# Search among films with (001) faces for a target ionisation energy

To identify which of 10 films with (001) faces had an ionisation energy of 5.4 eV within 0.1 eV, the candidates were calculated individually with LDA in CP2K 2026.2. Values of the band gap for each candidate were available from earlier calculations and are listed in the following table.

```json
[
  {"candidate": "CdBiS2Cl(001)", "crystal structure": "Pnma", "film": "18.8 Å", "band gap (eV)": 0.82},
  {"candidate": "CaMoO4(001)", "crystal structure": "I4_1/a", "film": "8.5 Å", "band gap (eV)": 3.24},
  {"candidate": "Si(001)", "crystal structure": "diamond", "film": "5.4 Å, H-capped", "band gap (eV)": 1.95},
  {"candidate": "AlN(001)", "crystal structure": "rock salt", "film": "8.1 Å", "band gap (eV)": 3.75},
  {"candidate": "NaAsClF5(001)", "crystal structure": "–", "film": "8 Å, Cl at the surface", "band gap (eV)": 3.47},
  {"candidate": "Sn2PbSe3(001)", "crystal structure": "–", "film": "9 Å, Sn at the surface", "band gap (eV)": 0.30},
  {"candidate": "NaSbO2(001)", "crystal structure": "C2/c", "film": "8.7 Å", "band gap (eV)": 1.61},
  {"candidate": "RbI(001)", "crystal structure": "–", "film": "8 Å, Rb at the surface", "band gap (eV)": 3.63},
  {"candidate": "SnPb2S3(001)", "crystal structure": "Immm", "film": "12.4 Å", "band gap (eV)": 0.45},
  {"candidate": "MgF2(001)", "crystal structure": "rutile", "film": "7.7 Å", "band gap (eV)": 5.82}
]
```

Among films with (001) faces, a larger band gap had been found mostly to go with a higher ionisation energy in earlier results. The search made use of this trend. Starting with NaSbO2(001), the calculation gave 4.8 eV. To raise the result, a candidate with a larger band gap was selected, namely Si(001) (1.95 eV). It gave 5.4 eV. The target was met by Si(001), with a value of 5.4 eV, after two runs.